Crystals that contain oxygen with a target density: a computational search

We search 11 crystals that contain oxygen for a density of 9.24 g/cm³, allowing a tolerance of 0.20 g/cm³. Each candidate is treated individually with UPET at the PET-OMat-S level. The following table gives the known mean atomic mass for all candidates.

| candidate | mean atomic mass (u) |
|---|---|
| MgCoO2 (Pmn2_1) | 29 |
| CaNi2O4 (Cmcm) | 32 |
| Sc3GaO6 (R3) | 30 |
| IrRu2MoO8 (Cmm2) | 52 |
| BaTiSi3O9 (P-6c2) | 30 |
| LaCrO3 (Pnma) | 48 |
| Hf3GeO8 (Amm2) | 61 |
| TeO2 (P2_12_12_1) | 53 |
| SiO2 (Imma) | 20 |
| ScPO4 (I4_1/amd) | 23 |
| BaMnO3 (P6_3/mmc) | 48 |

For crystals that contain oxygen, prior data suggest that the mean atomic mass and the density rise together: a higher mean atomic mass mostly coincides with a higher density. This relation is used to guide the search.

Calculation of the density of Sc3GaO6, the first candidate, gives 4.34 g/cm³. The value lies below the target. The next candidate, Hf3GeO8, has a higher mean atomic mass of 61 u and gives 9.13 g/cm³. With this result, the desired crystal has been found after two runs in total.